Finding a crystal with a given minimum direct gap among sheets that contain germanium

Aim: among 11 sheets that contain germanium, find one with a minimum direct gap of 1.4 eV, within 0.1 eV. Candidates are calculated one by one with rev-vdW-DF2 in VASP. Earlier calculations give the following mean nearest-neighbour distance for the candidates.

\begin{tabular}{lrr}
\hline
candidate & form & mean nearest-neighbour distance (Å) \\
\hline
GeBiSbTe4 & 2 layers & 3.0239 \\
Ge2TeSe & 3 layers & 2.6343 \\
InGeSbTe4 & single layer & 2.9630 \\
GeSn2Se6 & 2 layers & 2.6599 \\
GeO & 5 layers & 2.0821 \\
GeSnSb4Te8 & 2 layers & 3.0226 \\
GeSnS2 & 3 layers & 2.5069 \\
Ge3SnSe4 & single layer & 2.5805 \\
CdGeSe2 & single layer & 2.6064 \\
Ge2Bi2Se5 & single layer & 2.8436 \\
La2GeI2 & 3 layers & 3.1603 \\
\hline
\end{tabular}

For sheets that contain germanium, mean nearest-neighbour distance and minimum direct gap have mostly moved in opposite directions in earlier results: a larger mean nearest-neighbour distance, a smaller minimum direct gap. Candidates are picked accordingly.

1. First run on GeBiSbTe4: 0.5 eV.
2. Being below the target, this result points to a crystal with a smaller mean nearest-neighbour distance. GeSnS2, whose mean nearest-neighbour distance is 2.5069 Å, gives 1.0 eV.
3. A linear estimate through the last two points gives a mean nearest-neighbour distance of about 2.0933 Å. Candidate GeO (2.0821 Å) is nearest and gives 1.4 eV.

The target was 1.4 eV, and this crystal meets it. Search stopped after three runs.